### Search for the biaxial strain in the (0001) plane that yields a target density in MgCN2 (R-3m)

This search addresses the biaxial strain in the (0001) plane at which MgCN2 (R-3m) attains a density of 2.361 g/cm³ (tolerance 0.007 g/cm³), using Quantum ESPRESSO at the PBEsol level. Runs could be performed at -1.2, 0, +1.2 and +2.4 % only.

The first run, at -1.2 %, gives 2.510 g/cm³. +1.2 % was tried next, because the value so far was too high and stretching a crystal usually lowers its density. It gave 2.411 g/cm³. From a straight line through the two most recent results, the target is expected at about +2.4 %. At +2.4 %, the nearest available setting, 2.364 g/cm³ is obtained. The tolerance is therefore satisfied, and the search was completed after three runs.